Among 12 films with (001) faces, we look for an ionisation energy of 5.39 eV. A deviation of up to 0.10 eV is accepted. Candidates are calculated one by one with PBE, using GPAW. From earlier calculations, the mean nearest-neighbour distance of each candidate is known:

| candidate | crystal structure | film | mean nearest-neighbour distance (Å) |
|---|---|---|---|
| SrSnTe2(001) | – | 13 Å, Sn at the surface | 3.13 |
| TiO2(001) | Pnma | 13.6 Å | 1.86 |
| TlBr(001) | rock salt | 16.9 Å | 3.27 |
| CaSe(001) | rock salt | 14.9 Å | 2.95 |
| NiWO4(001) | P2/c | 9.9 Å | 1.85 |
| BaSe(001) | rock salt | 10.0 Å | 3.29 |
| PbSe(001) | rock salt | 9.3 Å | 3.01 |
| HfGeO4(001) | I4_1/a | 7.9 Å | 1.86 |
| Nb3N5(001) | Cmcm | 5.2 Å | 1.93 |
| InAs(001) | Pa-3 | 11.3 Å | 2.63 |
| ZnP2O6(001) | C2/c | 9.5 Å | 1.59 |
| KF(001) | rock salt | 13.5 Å | 2.69 |

For films with (001) faces, a larger mean nearest-neighbour distance mostly means a lower ionisation energy. We use this to choose the next candidate.

First candidate: BaSe(001). Result: 4.23 eV. Too low. We move to a smaller mean nearest-neighbour distance and pick InAs(001), whose mean nearest-neighbour distance is 2.63 Å. This gives 4.75 eV. A straight line through the last two results puts the target at a mean nearest-neighbour distance of about 1.82 Å. Of the remaining candidates, NiWO4(001) comes nearest (1.85 Å). It gives 6.56 eV. Above the target. Next candidate: Nb3N5(001), with a larger mean nearest-neighbour distance of 1.93 Å. Result: 5.38 eV. So the search ends with this crystal, close enough to 5.39 eV.